The aim was to find the pressure at which the minimum direct gap of NaNO3 (R-3c) reached 3.42 eV, within 0.01 eV. Calculations with PBE in GPAW were used. The calculations used structures relaxed beforehand with r2SCAN. Runs were possible only at 0, 2.5, 5 and 7.5 GPa.

A first calculation at 0 GPa returned 3.38 eV. Since the opening run sat at the edge of the available settings and came out too low, only one direction was left to search. 5 GPa followed and returned 3.45 eV. From a straight line through the last two points, the target lay at about 2.9 GPa. A run at the nearest available setting, 2.5 GPa, returned 3.42 eV. This was close enough to 3.42 eV to end the search. In total it took three runs.